Finding a crystal with a chosen mean nearest-neighbour distance among crystals of two elements

The question: which of 10 crystals of two elements has a mean nearest-neighbour distance of 3.0145 Å, within 0.0400 Å? The mean nearest-neighbour distance is calculated with vdW-DF-cx in SIESTA 5.4.2, one candidate at a time.

Each candidate's mean atomic mass is known in advance, as follows:

```
candidate,structure,mean atomic mass (u)
YSe,rock salt,84
FeNi,P4/mmm,57
YAl3,Cu3Au type,42
GeSe,rock salt,76
NiI2,CdI2 type,104
MgF2,P6_3/mmc,21
SiSe2,Ibam,62
Cd2Pb,antifluorite,144
BaS,CsCl type,85
CrO2,P4_2/mnm,28
```

We know something from earlier results. In crystals of two elements, the mean nearest-neighbour distance is mostly larger when the mean atomic mass is higher. The search uses this.

Starting with CrO2, we obtain 1.8861 Å.

The result is too low. Cd2Pb has a higher mean atomic mass, namely 144 u. It comes out at 3.0321 Å.

This is the crystal we wanted. No further candidates are needed.